We want the biaxial strain in the (001) plane at which the Fermi velocity of TaNbCN (P4/mmm) comes to 8.390 ×10⁵ m/s, give or take 0.020 ×10⁵ m/s. Calculations with PBE in GPAW 26.7.0 should tell us. The choice is restricted to the settings we can actually run, which are -2.4, -1.2, 0, +1.2 and +2.4 %.

Starting point: 0 %, which gives 8.511 ×10⁵ m/s. Too high so far. One run is not enough to know which way to go, so a second one at +2.4 % follows, giving 8.392 ×10⁵ m/s. That is inside the tolerance, so the search stops here after two runs.